To find the thickness of a film with (11-20) faces at which ZnHg2SeS2 (P3m1) has a band gap of 1.6 eV (within 0.1 eV), I ran a series of PBE calculations in VASP 6.6.1. Calculations can only be run at the following settings: 4.2, 6.2, 8.3 and 10.4 Å.

At 8.3 Å, the calculation gives 1.0 eV. This falls short of the target. To find out which direction raises it, a second run at 6.2 Å was made, giving 1.2 eV. Since the previous step helped but did not suffice, 4.2 Å was tried next and gave 1.6 eV. The search ends here, with 1.6 eV at 4.2 Å, after three runs.

Below is a summary of every run mentioned above, listed in the order in which it was made.

| thickness (Å) | band gap (eV) |
|---|---|
| 8.3 | 1.0 |
| 6.2 | 1.2 |
| 4.2 | 1.6 |